Calculations with PBE in Quantum ESPRESSO are used to determine the strain along [1-100] under uniaxial stress at which Sr3CrN3 (P6_3/m) has a mean nearest-neighbour distance of 2.124 Å, within 0.001 Å. Because the runs were restricted to 0, +1, +2 and +3 %, intermediate settings are not considered here.

The search begins at 0 %, where the result is 2.133 Å.

Because the opening run at the extreme end of the range already produced a value above the target, the search could move in one direction only. At +2 % the result was 2.127 Å.

The last two runs, joined by a straight line, point to roughly +3.0 %. Since +3 % is the nearest setting available, it is calculated next and gives 2.124 Å.

That value is acceptable, and the search is complete.